Aim of this series: pick out, from 11 crystals of three elements, a crystal with a maximum zone-centre phonon frequency without LO shift of 163.8 cm⁻¹ within 5.0 cm⁻¹, calculating one candidate at a time with GFN1-xTB in tblite 0.8.0.

Earlier calculations had given the bulk modulus for every candidate. These values are listed below.

\begin{tabular}{lrr}
\hline
candidate & structure & bulk modulus (GPa) \\
\hline
TaSi5Ge6 & C2 & 77 \\
In3AsP2 & I-4m2 & 62 \\
Al8AsP7 & R3 & 66 \\
Si3Ge3Sn2 & Pm & 74 \\
In2AsP & I-42d & 60 \\
In3As2P & Imm2 & 58 \\
Al3As2P & P6\_3mc & 68 \\
Si9GeSn6 & R3m & 60 \\
Al4AsP3 & Cm & 70 \\
Ti4MoC5 & R-3m & 235 \\
NaAg4Br5 & C2/m & 44 \\
\hline
\end{tabular}

For crystals of three elements, earlier results showed bulk modulus and maximum zone-centre phonon frequency without LO shift rising together: where the bulk modulus was higher, the maximum zone-centre phonon frequency without LO shift was mostly higher as well. The candidates were chosen accordingly. Run 1 was on Si3Ge3Sn2. The maximum zone-centre phonon frequency without LO shift came to 406.6 cm⁻¹. Result too high. Moved to a lower bulk modulus with NaAg4Br5 (44 GPa): 163.5 cm⁻¹. Its result lay within the tolerance, so this was the crystal looked for. The search ended after two runs.